### InAgBi (Imm2): setting the density by strain along [010] under uniaxial stress

Goal: find the strain along [010] under uniaxial stress at which the density of InAgBi (Imm2) reaches 9.515 g/cm³, within 0.005 g/cm³. Calculations with r2SCAN in VASP 6.6.1 are used to answer this. Available settings for the runs: -2, -1, 0, +1 and +2 %, and no others.

At −1 %, the first calculation returns 9.537 g/cm³. Result too high at this point. It is known that stretching a crystal usually lowers its density. Following that, +1 % was tried and gave 9.497 g/cm³.

From the last two runs, a linear estimate gives roughly +0.1 %. The closest setting that can be run is 0 %, and it yields 9.517 g/cm³. Close enough to 9.515 g/cm³. Done after three runs.